Calculations with PBEsol in VASP 6.6.1 were run to find the thickness of a film with (110) faces that brings the surface energy of Mg2ZnCdO4 (P4mm) to 0.684 J/m², within 0.006 J/m². At present, runs can be set up at 4.4, 6.6, 8.8 and 11 Å only.

A first run at 8.8 Å results in 0.640 J/m².

Too low so far. A single run cannot show the direction, so the next run is at 4.4 Å, which gives 0.736 J/m².

The results at 4.4 Å and 8.8 Å lie on either side of the target. The run at 6.6 Å in between yields 0.682 J/m².

That is close enough to 0.684 J/m², so the search stops after three runs.